Here's the question: at which biaxial strain in the (110) plane does the minimum direct gap of CsCl (CsCl type) reach 6.36 eV, to within 0.01 eV? We answer it with HSE06@PBE calculations in GPAW. These calculations start from structures relaxed earlier with another method, namely LDA. Before guessing, remember that the setting can only be -4.5, -3, -1.5 and 0 %, because those are the runs we are able to do.

The first run, at -1.5 %, gives 6.45 eV.

The result is too high. To find out which way to go, we need a second point, taken at 0 %, and it comes out at 6.53 eV.

From a linear estimate based on the last two runs, the target should be near -3.2 %, so the next run is at -3 %, the nearest available, giving 6.37 eV.

Close enough to 6.36 eV, and the search ends after three runs.